Candidates from a set of 10 crystals of space group P4mm are calculated in turn, with MACE-MPA-0+D3(BJ) in MACE, until one has a density within 0.100 g/cm³ of 5.472 g/cm³. For all candidates, the mean atomic mass is known in advance. The values are as follows.

```
candidate  mean atomic mass (u)
SrCaHf2O6                  58.1
CdPb3O4                    99.8
Cu2ICl                     72.4
MgSn3O4                    55.6
HfTiPb2O6                  73.7
ZrTiPb2O6                  64.9
MgTiO3                     24.0
NaNbSb2O6                  45.5
MgPbO2                     65.9
AlBiO3                     56.8
```

Previous results for crystals of space group P4mm relate the two properties. Those with a higher mean atomic mass mostly have a higher density, and this directs the choice.

The search starts with AlBiO3, which gives 7.876 g/cm³. A value above the target calls for a lower mean atomic mass. The choice is MgTiO3, whose mean atomic mass is 24.0 u, and its result is 3.161 g/cm³. Joining the last two results by a straight line gives a mean atomic mass of about 40.1 u for the target. NaNbSb2O6, whose mean atomic mass is 45.5 u, is the nearest remaining choice and gives 5.203 g/cm³. A straight line through the two most recent points reaches the target at a mean atomic mass of roughly 48.3 u. The nearest candidate left is MgSn3O4, at 55.6 u, and its result is 5.218 g/cm³. The search yields no result. By the rule of the search and the values obtained so far, the required mean atomic mass is between 55.6 u and 56.8 u. The candidates not yet tried all fall outside this range. The closest value, 5.218 g/cm³, belongs to MgSn3O4.